To find where the volume per atom of Cs2SnCl6 (Fm-3m) comes to 34.35 Å³, within 0.20 Å³, we vary the share of Cl replaced by Br and calculate each setting with PBEsol in VASP 6.6.1. Each candidate setting must come from this list: 0, 33.3, 66.7, 83.3 and 100 %.

We start at 66.7 % and obtain 33.78 Å³. We are below the target but cannot yet tell which way to move, so the next run uses 100 % and returns 35.05 Å³. A straight line through the last two runs reaches the target at about 82 %. The nearest available setting is 83.3 %, and it gives 34.46 Å³. This one is within the tolerance, and the search finishes.

Every run mentioned so far appears in the table below, listed in the order it took place.

| share replaced (%) | volume per atom (Å³) |
|---|---|
| 66.7 | 33.78 |
| 100 | 35.05 |
| 83.3 | 34.46 |